**Finding the share of Nb replaced by V that gives TaNbN2 (P31m) a target lattice parameter a**

This workflow looks for the share of Nb replaced by V that brings the lattice parameter a of TaNbN2 (P31m) to 5.229 Å, with a tolerance of 0.007 Å. The calculations use PBE in Quantum ESPRESSO 7.5. The set of settings for which runs can be carried out is fixed to 0, 33.3, 66.7 and 100 %.

The first run, at 66.7 %, gives 5.142 Å. That is lower than needed. To find out which way to go, a second run is made at 100 %, with the result 5.095 Å. From the last two runs, a linear estimate puts the target at about 5 %. The run is made at 0 %, the nearest available setting, and gives 5.232 Å. With this result inside the tolerance, the workflow stops, having used three runs in total.